Which of these 10 crystals that contain potassium comes to a minimum direct gap of 4.4 eV, within 0.2 eV? Each is calculated in turn with HSE06 using VASP 6.6.1. Each crystal structure had been relaxed with PBEsol beforehand. The table below gives the known mean atomic mass of every candidate.

| candidate | mean atomic mass (u) |
|---|---|
| K3LiGe4 (Pnma) | 51.84 |
| KMgSb (P4/nmm) | 61.72 |
| KTlO (C2/m) | 86.49 |
| KLi2AsO4 (I-42m) | 23.99 |
| KCdSb (P4/nmm) | 91.09 |
| KTaO3 (R-3) | 53.61 |
| KTaO3 (Cmmm) | 53.61 |
| KLaZr2O6 (Amm2) | 45.64 |
| CsKNiF6 (F-43m) | 38.30 |
| K2LuCuI6 (Fm-3m) | 107.81 |

For crystals that contain potassium, previous calculations show a trend: as the mean atomic mass rises, the minimum direct gap mostly falls. A higher mean atomic mass therefore suggests a smaller minimum direct gap. Starting with KMgSb, we obtain a minimum direct gap of 2.0 eV. The result is below the target. We turn to CsKNiF6, whose mean atomic mass is lower at 38.30 u, and obtain 4.4 eV. That settles the search: this crystal is the one wanted.